Finding a wanted shear modulus among crystals of space group P2/c

The search covers 9 crystals of space group P2/c for a shear modulus of 124.5 GPa, within 4.0 GPa. Each candidate is run separately with PET-OMAD-S in UPET.

Each candidate's formation energy, taken from earlier calculations:

```
candidate,formation energy (eV/atom)
SrCaSi4,-0.42
TaNbSb4,-0.26
HfTiSi4,-0.63
TaAsP,-0.63
CsKPtC2,-0.04
Ta2Pd5Ir5,-0.37
SiGeSn2,0.16
Mg2ZnSi2,0.05
YScAlN3,-1.61
```

The choice is guided by earlier results for crystals of space group P2/c: a higher formation energy has mostly come with a lower shear modulus.

First up is SrCaSi4, at 37.1 GPa. Since the result falls short of the target, the next candidate is chosen with a lower formation energy. This is YScAlN3, with a formation energy of −1.61 eV/atom, and its calculation yields 125.2 GPa. This crystal fits the target, so the search stops here.